This section determines the pressure at which the band gap of ZnSnO2 (P4mm) reaches 1.26 eV, within 0.07 eV, using HSE06@PBE calculations in GPAW. All structures had been relaxed with PBE+D3(BJ) prior to the calculations reported here. Runs can be carried out at 0, 2, 4 and 6 GPa, and at no other setting.

The first run, at 0 GPa, gives 2.21 eV. The value from the first run, made at the end of the available range, is too high. The search accordingly moves to the settings that remain on one side, beginning with 2 GPa, which gives 1.77 eV. Following a straight line through the two latest results leads to about 4.3 GPa. The nearest setting, 4 GPa, produces 1.40 eV. The direction was correct but the change too small. A run further on, at 6 GPa, yields 1.04 eV. The search ends without a setting that satisfies the tolerance. The results for 4 GPa and 6 GPa, adjacent among the available settings, bracket the target of 1.26 eV without falling within the tolerance of it. The closest result is 1.40 eV, obtained with 4 GPa. A straight line between the two results meets the target near 4.8 GPa.